For In3Cu5O4 (Cm), runs with PBEsol in VASP search for the biaxial strain in the (010) plane that brings the density to 6.57 g/cm³, within 0.01 g/cm³. Runs are possible only at -3, -2, -1 and 0 %.

With -1 % as the starting point, the value is 6.50 g/cm³.
So far the result is too low. Because stretching a crystal usually lowers its density, the search turns to -3 %. The run there gives 6.58 g/cm³.
This falls within the tolerance, so the search for 6.57 g/cm³ ends with two runs.